**Finding the thickness of a film with (111) faces that gives CdF2 (fluorite) the wanted band gap**

I want to find the thickness of a film with (111) faces at which CdF2 (fluorite) has a band gap of 5.313 eV, to within 0.006 eV. The runs use HSE06@PBE in GPAW 26.7.0. Before these calculations, all structures were relaxed with r2SCAN. The setup allows runs at 6.2, 9.3, 12.5 and 15.6 Å, with no settings in between or beyond these.

The run at 9.3 Å comes out at 5.250 eV. That is lower than wanted. A second run at 6.2 Å, to find the direction, gives 5.314 eV. That is close enough to the target of 5.313 eV, and the search stops after two runs.